**Finding the right biaxial strain in the (010) plane for a chosen mean nearest-neighbour distance in WMo3Te2S6 (Imm2)**

At which biaxial strain in the (010) plane does the mean nearest-neighbour distance of WMo3Te2S6 (Imm2) reach 2.4530 Å, to within 0.0020 Å? Calculations with r2SCAN+D3(BJ) in VASP can answer that. Here the choice is restricted: a run can be set up at -3, -1.5, 0, +1.5 and +3 %, but nowhere else.

The search opens at -1.5 %, with a result of 2.4423 Å. The result so far is too low, and physics points the way: stretching a crystal usually moves its atoms apart. Moving accordingly to 0 % gives 2.4520 Å. That is within the tolerance, so the search ends after two runs.